A search for a given minimum direct gap among crystals that contain silicon

Which of 11 crystals that contain silicon has a minimum direct gap of 0.97 eV, within 0.20 eV? The minimum direct gap is calculated with PBE+D3(BJ) in CP2K 2026.2, one candidate at a time. Structures were not relaxed with the method used here but earlier, with PBE.

Known in advance is the mean atomic mass of each candidate, as listed here:

| candidate | mean atomic mass (u) |
|---|---|
| SiGe2Pb3C6 (P31m) | 72 |
| Si3Ge3N8 (Imm2) | 30 |
| SiGeO4 (P2/c) | 27 |
| MgSiN2 (I-42d) | 20 |
| SiGe3O8 (P2/m) | 31 |
| MgSiO3 (C2/m) | 20 |
| Si2SnCO8 (C2) | 26 |
| MgSiO3 (R-3) | 20 |
| SiO2 (P3_221) | 20 |
| BaSi2 (Pnma) | 64 |
| SiC (P3m1) | 20 |

Earlier results for crystals that contain silicon show that those with a higher mean atomic mass mostly have a smaller minimum direct gap, and this guides the choice. The search begins with Si2SnCO8, whose minimum direct gap is 2.90 eV. Since the result is too high, we pick a crystal with a higher mean atomic mass, namely SiGe3O8 (31 u), and get 1.81 eV. Too high. A higher mean atomic mass is needed, so BaSi2 (64 u) is next, giving 0.91 eV. The search among the candidates therefore ends with this crystal, whose result lies within the tolerance.